### Finding the biaxial strain in the (0001) plane that gives Ge2As2Te5 (P-3m1) the desired mean nearest-neighbour distance

At which biaxial strain in the (0001) plane does the mean nearest-neighbour distance of Ge2As2Te5 (P-3m1) come to 2.925 Å, within 0.001 Å? The question was answered with rev-vdW-DF2 calculations carried out in VASP. Runs are available at 0, +0.8, +1.6 and +2.4 % and at no other settings, which means the setting in question can only be one of these.

The initial run is made at 0 % and gives 2.915 Å. It is known that stretching a crystal usually moves its atoms apart. With the current value too low, this pointed the search toward +0.8 %, and the run there gave 2.925 Å. This lies within the tolerance, so the search ends here after two runs.